Searching among crystals that contain silicon for a crystal with a chosen effective hole mass

Which of 14 crystals that contain silicon has an effective hole mass of 1.557 mₑ, to within 0.090 mₑ? The effective hole mass is calculated for one candidate after another with r2SCAN in VASP 6.6.1.

Each candidate's minimum direct gap, taken from earlier calculations, appears in the following table.

\begin{tabular}{lrr}
\hline
candidate & structure & minimum direct gap (eV) \\
\hline
ZrHf2SiO8 & Pm & 3.27 \\
Zn4SiGe3N8 & P1 & 2.44 \\
TiSi3O8 & Fmm2 & 4.80 \\
Si7GeC8 & Pm & 2.53 \\
HfSi2GeO8 & C2/m & 4.12 \\
ZrSiC2 & Pm & 0.88 \\
Si11Ge & P3m1 & 1.25 \\
Si3SnO8 & C2/m & 4.29 \\
Na2CaSiO4 & I-42m & 5.25 \\
LiSiBSe4 & I-4 & 2.99 \\
SiGeO4 & C222\_1 & 5.12 \\
Mg3ZnSi2Sn2O12 & P1 & 3.16 \\
SiGe9 & R3m & 0.54 \\
La2MgSiO6 & R-3 & 4.66 \\
\hline
\end{tabular}

The choice of candidates draws on earlier results for crystals that contain silicon, in which those with a larger minimum direct gap mostly show a larger effective hole mass.

The search begins with Si3SnO8, which gives 1.331 mₑ.

Too low. Next is TiSi3O8, whose minimum direct gap of 4.80 eV is larger, with a result of 1.613 mₑ.

The search is complete after two runs, since this crystal meets the target.